The search covers 11 crystals that contain titanium and stops at one whose bulk modulus is 189.87 GPa, within 7.00 GPa. Calculations use PBEsol in the unnamed code, one candidate per run. The following table lists the volume per atom for each candidate, taken from earlier calculations.

| candidate | volume per atom (Å³) |
|---|---|
| HfTi2CN2 (I4/mmm) | 10.3 |
| TiW2B6 (R-3m) | 8.6 |
| Sr2TiNbO6 (P4/mmm) | 12.4 |
| CaZrTiPbO6 (Pmm2) | 13.3 |
| TiPt3 (Cu3Au type) | 14.8 |
| TiCuAg2 (P3m1) | 15.4 |
| TiAl10W (P312) | 15.5 |
| SrTi2SnO6 (P4/mmm) | 11.8 |
| TiZnCu2Se2S2 (Fmm2) | 19.8 |
| HfTiPd6 (P4/mmm) | 15.0 |
| TiAlCuRh (F-43m) | 13.6 |

Among crystals that contain titanium, a larger volume per atom mostly goes with a lower bulk modulus, according to earlier results. This guides the choice of candidates.

1. For HfTi2CN2, the first candidate, the result is 273.30 GPa.
2. With the value too high, TiAlCuRh follows, with a larger volume per atom of 13.6 Å³. It yields 178.69 GPa.
3. A straight line through the last two results puts the target at a volume per atom of about 13.2 Å³. Of the remaining candidates, CaZrTiPbO6 comes nearest, at 13.3 Å³, and gives 110.59 GPa.
4. For CaZrTiPbO6, the result moved the wrong way. The volume per atom is therefore not the only factor, and the search continues. To raise the result, the search moves to a smaller volume per atom, choosing SrTi2SnO6 (11.8 Å³). Its result is 188.56 GPa.

The result is close enough to the target, and the search stops at this crystal.